In this part I wanted to find out at which shear strain between [110] and [001] the mean nearest-neighbour distance of BN (zinc blende) reaches 1.556 Å, within 0.001 Å. To answer this I ran calculations with PBEsol in the unnamed code. The settings available to me were 0, +0.75, +1.5 and +2.25 %, and no others.

My first run, at 0 %, gave 1.561 Å. I began with the extreme setting, but the value it gave was too high. All remaining settings lay on one side of it. With +1.5 % I obtained 1.552 Å. I drew a straight line through my last two results, which crosses the target near +0.83 %. The nearest setting available was +0.75 %, giving 1.556 Å. Since this lies within the tolerance, I took it as the final result and stopped.

The runs I made, listed in the same order as I did them, are shown in this table.

| strain (%) | mean nearest-neighbour distance (Å) |
|---|---|
| 0 | 1.561 |
| 1.5 | 1.552 |
| 0.75 | 1.556 |